The task is to find which of 12 crystals that contain germanium has a band gap of 7.11 eV, to within 0.20 eV. We work through the candidates one by one. The calculations use mBJ in VASP. The crystal structures were relaxed with r2SCAN before these calculations.

Below is the known mean atomic mass for each candidate.

| candidate | structure | mean atomic mass (u) |
|---|---|---|
| Co2SiGe | P2_1 | 54.65 |
| K2GePbO4 | C2 | 52.75 |
| Hg2GeSe4 | I-4 | 112.81 |
| Si5Ge5Sn2 | Cm | 61.75 |
| Zn2SiGeP4 | Pc | 44.42 |
| ZrPtGe | half-Heusler | 119.64 |
| ZrSi4GeN8 | I-4 | 27.73 |
| Mg2GeSnAs4 | I-4 | 67.45 |
| HfSi2GeO8 | P-1 | 36.27 |
| LiGeBO4 | I-4 | 22.05 |
| Si4GeSnN8 | Pm | 29.70 |
| SiGe4SnN8 | Pm | 39.24 |

I used a trend from earlier results for crystals that contain germanium. In these, a higher mean atomic mass mostly comes with a smaller band gap.

Our first candidate is Co2SiGe, with a calculated band gap of 0.00 eV.

This is too low. So we pick a crystal with a lower mean atomic mass: LiGeBO4, with 22.05 u. It gives 7.03 eV.

This result is within the tolerance, so the search is over. This is the crystal we wanted.